The aim is to find the share of Ti replaced by Hf at which Y4Ti3SnO14 (R-3m) has a volume per atom of 12.32 Å³, to within 0.05 Å³. Each trial setting is calculated with r2SCAN using VASP. Runs are available at 0, 33.3, 66.7 and 100 % and at no other settings.

We begin at 66.7 % and obtain 12.60 Å³. Since the result is above the target and one run gives no direction, we add a run at 100 %, which yields 12.90 Å³.

At 33.3 %, the available setting closest to the linear estimate of 36 % from the last two runs, the result is 12.30 Å³. So 33.3 % is the setting we were looking for. It gives 12.30 Å³, close enough to 12.32 Å³.